Finding a chosen longitudinal speed of sound in one of the crystals of space group P4/mmm

Which of 15 crystals of space group P4/mmm has a longitudinal speed of sound of 2.873 km/s, within 0.200 km/s? The longitudinal speed of sound is calculated for one candidate at a time, with PBE in the unnamed plane-wave code. The mean nearest-neighbour distance of each candidate is known from earlier calculations. The table below lists them.

```
candidate	mean nearest-neighbour distance (Å)
LiTi2BiO6	2.087
K2TaBiO6	2.201
MgIn3	3.231
CaMgTi2P4	2.610
Nb2SiC	2.419
Ta2SiC	2.415
K2OsMoO6	2.113
NaSc2CuTe4	2.936
Y2Al8Co	2.750
Li2MgSb	3.018
KLaHf2O6	2.227
ZnGaCu2	2.617
V2SiC	2.274
Hf2SiC	2.508
MnCdTe2	2.982
```

Earlier results for crystals of space group P4/mmm show a trend. Those with a larger mean nearest-neighbour distance mostly have a lower longitudinal speed of sound. This guides the choice of the next candidate.

LiTi2BiO6 is calculated first. It gives 6.930 km/s.

The result is above the target. Li2MgSb has a larger mean nearest-neighbour distance (3.018 Å) and is tried next. It gives 4.728 km/s.

Too high. So the next pick has a larger mean nearest-neighbour distance. MgIn3, with 3.231 Å, gives 2.889 km/s.

The target was 2.873 km/s. This crystal meets it. No further candidates are needed.